### Finding the pressure that gives V3MoO8 (Cm) a set density

Using LDA in the unnamed code, we searched for the pressure giving a density of 4.881 g/cm³ for V3MoO8 (Cm), to within 0.020 g/cm³. The search was limited to the settings for which runs were possible, namely 0, 3, 6, 9 and 12 GPa.

We started at 0 GPa, which gave 4.749 g/cm³. Because pressure raises the density, and the value so far was too low, we moved to 6 GPa. It gave 4.962 g/cm³. Following a straight line through the previous two runs to about 3.7 GPa, we ran at the nearest setting, 3 GPa, and obtained 4.877 g/cm³. The value was within the tolerance, which ended the search.